Calculations with VASP at the PBE+D3(BJ) level are employed to determine the pressure at which the lattice parameter b of TaVSe5 (Pm) equals 3.2469 Å within 0.0300 Å. Only the settings 0, 1.5, 3 and 6 GPa are accessible to the calculations, which restricts the comparison to these points.

The search begins at 0 GPa, where the result is 3.7596 Å. The result so far was too high, and since pressure usually shortens the lattice parameters, the next run used 3 GPa, which gave 3.5111 Å. Linear estimation from the two most recent results places the target near 6.2 GPa. The closest setting on offer is 6 GPa, where the result is 3.2581 Å. As this result falls within the tolerance around the target of 3.2469 Å, the search stopped at this point.

Each of the calculations discussed above is listed in the table that follows, in the order in which it was run.

\begin{tabular}{lr}
\hline
pressure (GPa) & b (Å) \\
\hline
0 & 3.7596 \\
3 & 3.5111 \\
6 & 3.2581 \\
\hline
\end{tabular}